### Finding the biaxial strain in the (001) plane that gives YZn (CsCl type) the wanted c-axis product of resistivity and mean free path

The question here is at which biaxial strain in the (001) plane the c-axis product of resistivity and mean free path of YZn (CsCl type) reaches 8.46 ×10⁻¹⁶ Ω m², within 0.20 ×10⁻¹⁶ Ω m². We answer it with PBEsol calculations in Quantum ESPRESSO 7.5. Only a fixed set of settings is available for runs, namely -2, -1, +1 and +2 %.

At +1 %, the first calculation gives 10.74 ×10⁻¹⁶ Ω m².

That is too high, and from one run we cannot tell which way to go, so the second run is at -2 %. It gives 8.57 ×10⁻¹⁶ Ω m².

That lands within the tolerance, so we are done after two runs.